**Target longitudinal speed of sound within crystals of space group Pnma**

Task: among 12 crystals of space group Pnma, find one with a longitudinal speed of sound of 6.25 km/s to within 0.10 km/s. Candidates are calculated one after another with PET-OMAD-S in UPET.

The table below gives the mean nearest-neighbour distance of each candidate, taken from earlier calculations.

```
candidate	mean nearest-neighbour distance (Å)
LuScS3	2.5540
Ta2P3	2.5008
Ba2Si	3.2870
BaH2	2.6330
SrH2	2.4444
CaF2	2.2966
PdSi	2.4355
Ca2Si	2.9980
Sr2Si	3.1677
BaZrSe3	2.7627
Ta2C3	1.8267
ZrNiSi	2.4597
```

Earlier work on crystals of space group Pnma suggests a rule of thumb: where the mean nearest-neighbour distance is larger, the longitudinal speed of sound is mostly lower. We follow it here. Starting with BaH2: 3.36 km/s. That falls short. Trying a smaller mean nearest-neighbour distance with Ta2C3 (1.8267 Å) gives 6.26 km/s. Ta2C3 does it, with 6.26 km/s. That is two runs in total.